For Ti2SnPbO6 (P4/mmm), the aim is a volume per atom of 12.003 Å³, within 0.020 Å³, by adjusting the pressure. Each run is calculated with r2SCAN in the unnamed plane-wave code. Runs could be performed at 0, 1.5, 3, 4.5 and 6 GPa and at no other settings.

A first calculation at 0 GPa gives 12.096 Å³. The result is too high, and because pressure lowers the volume per atom, the search moves to 1.5 GPa, where the value is 12.004 Å³. This is close enough to the target, and two runs suffice.